**Which of the crystals that contain lithium has the wanted volume per atom**

Using PBE in Quantum ESPRESSO, we calculate the volume per atom of 12 crystals that contain lithium one by one until we find a volume per atom of 24.88 Å³ within 0.50 Å³. The following table gives the known mean atomic mass of each candidate.

| candidate | structure | mean atomic mass (u) |
|---|---|---|
| Li2CuW2O8 | P-1 | 44 |
| NaLiTa2S6 | R3 | 58 |
| LiInSe2 | R-3m | 70 |
| LiCuH2 | R-3m | 18 |
| Li2TaPO6 | R3 | 32 |
| LiLa2RuO6 | P2_1/c | 48 |
| LiMg7 | Im-3m | 22 |
| LiSbSe2 | Cm | 72 |
| Li7Au2N3 | R-3m | 40 |
| CsLiCoF4 | P4/mmm | 39 |
| KLi2AgF4 | I-4 | 30 |
| Li2PbPN | P4/mmm | 53 |

In earlier work on crystals that contain lithium, crystals with a higher mean atomic mass mostly had a larger volume per atom. We rely on this trend, within crystals that contain lithium, to pick the next candidate. For NaLiTa2S6, the first crystal we calculate, the volume per atom is 20.61 Å³. The result is below target, so LiSbSe2, with a higher mean atomic mass of 72 u, is next. It gives 24.54 Å³. This crystal matches the target of 24.88 Å³, and the search ends after two runs.